# A search of point defects in crystals that contain phosphorus for a specified change in volume per atom

From 11 point defects in crystals that contain phosphorus, a crystal is to be identified whose change in volume per atom is 1.694 %, within 0.100 %. The change in volume per atom is obtained one candidate at a time from PBE calculations in VASP 6.6.1.

Earlier calculations provide the distance to the site's neighbours for every candidate, as shown below.

| candidate | crystal structure | defect | mean distance to neighbours (Å) |
|---|---|---|---|
| Al3InSb2AsP | Pmm2 | Si-doped, cell of 32 atoms | 2.491 |
| Zn3Sn2PbP6 | P-4m2 | Se-doped, cell of 24 atoms | 2.651 |
| Al2PN | R3m | 25% Ge | 2.384 |
| In2SbP | Pmm2 | 12.5% Te | 2.939 |
| GaIn2As2P | P3m1 | Pb-doped, cell of 24 atoms | 2.735 |
| Ga2In3As2P3 | Cm | S-doped, cell of 30 atoms | 2.622 |
| AlGa7P6N2 | R3m | 14.3% Zn | 2.014 |
| Al2Ga2As3P | P3m1 | 16.7% Te | 2.860 |
| GaAlP2 | R3m | Ge-doped, cell of 28 atoms | 2.428 |
| Ga5AsP2N2 | R3m | 20% Mg | 2.029 |
| GaInP2 | R3m | 25% Pb, +1.5% biaxial strain in the (0001) plane | 2.685 |

The choice is guided by earlier results for point defects in crystals that contain phosphorus: where the distance to the site's neighbours is larger, the change in volume per atom is mostly larger as well.

For Al2Ga2As3P with 16.7% Te, the first candidate, the calculation gives 6.100 %. Since the value is too high, a candidate with a smaller distance to the site's neighbours is chosen, namely Ga5AsP2N2 with 20% Mg (2.029 Å). The calculation gives -0.365 %. The last two results, joined by a straight line, point to a distance to the site's neighbours of about 2.294 Å. The nearest candidate left is Al2PN with 25% Ge (2.384 Å), which gives 0.183 %. To raise the result, the search moves to a larger distance to the site's neighbours: S-doped Ga2In3As2P3, with 2.622 Å, gives 1.346 %. A straight line through the last two results puts the target at a distance to the site's neighbours of about 2.693 Å. Of the crystals left, GaInP2 with 25% Pb comes nearest, with 2.685 Å. It gives 1.707 %. This crystal is therefore the one sought, and the search ends.